The task is to find the pressure for which the lattice parameter b of Cd5HgTe6 (C2/m) equals 4.229 Å, allowing 0.006 Å. Runs are done with PBE in CP2K. Calculations are limited to the settings 0, 1, 2, 3 and 4 GPa.

Starting at 0 GPa gives 4.336 Å.
As the value is too high and pressure usually shortens the lattice parameters, the search moves to 2 GPa. This gives 4.268 Å.
The last two runs, joined by a straight line, meet the target at roughly 3.1 GPa. Using 3 GPa, the nearest available, gives 4.245 Å.
A straight line through the last two runs reaches the target at about 3.7 GPa. Nearest available setting is 4 GPa, which gives 4.226 Å.
That meets the target of 4.229 Å within tolerance. No further runs needed.

All runs described above are listed below in the order in which they were made.

```
pressure (GPa)  b (Å)
0               4.336
2               4.268
3               4.245
4               4.226
```